Setting the shear modulus of IrO2 (rutile) by pressure

Using VASP at the PBEsol level, we searched for the pressure giving IrO2 (rutile) a shear modulus of 95 GPa, within 1 GPa. Calculations can only be run at the following settings: 0, 3, 6, 9 and 12 GPa.

A first calculation at 0 GPa yields 103 GPa. Starting from an extreme setting gave a value above the target. That leaves only the settings on one side, and 3 GPa comes next, at 101 GPa. Drawing a straight line through the last two results suggests about 12.0 GPa. The nearest setting we can use is 12 GPa, giving 91 GPa. A straight line through the last two runs reaches the target at about 8.4 GPa. The nearest available setting is 9 GPa, which gives 95 GPa. That meets the tolerance, and the search finishes after four runs.